We want the strain along [001] under uniaxial stress that brings the mean nearest-neighbour distance of YNiSb (half-Heusler) to 2.730 Å, allowing 0.002 Å either way. Calculations with PBEsol in VASP settle this. We can only run the calculation at -1.5, 0, +1.5 and +3 %.

To begin with, we calculate at 0 % and get 2.715 Å. The value so far is too low. Since stretching a crystal usually moves its atoms apart, the next setting to try is +3 %, which gave 2.733 Å. The target lies between the results at 0 % and +3 %, so we try +1.5 %, which lies between them. It gives 2.724 Å. Between +1.5 % and +3 % the result crosses the target of 2.730 Å, but there is no setting between them to try, and neither result is within the tolerance. The best we have is +3 %, at 2.733 Å. A linear estimate puts the crossing near +2.5 %.